At which strain along [100] under uniaxial stress does the transverse strain of Si2GeC (Cm) reach −0.4 %, within 0.1 %? Calculations with PBEsol in VASP answer this. Calculations are available only at the following settings: -2.4, -1.2, +1.2 and +2.4 %.

At −2.4 %, the first calculation gives 0.7 %.

The value so far is too high. Since a crystal that is stretched in one direction usually shrinks across it, the next setting should lie on the side this indicates, so we try −1.2 %. It gives 0.3 %.

A straight line through the last two runs reaches the target at about +0.9 %. The nearest available setting is +1.2 %, which gives −0.4 %.

This meets the target. At +1.2 % the value is −0.4 %, and the search took three runs.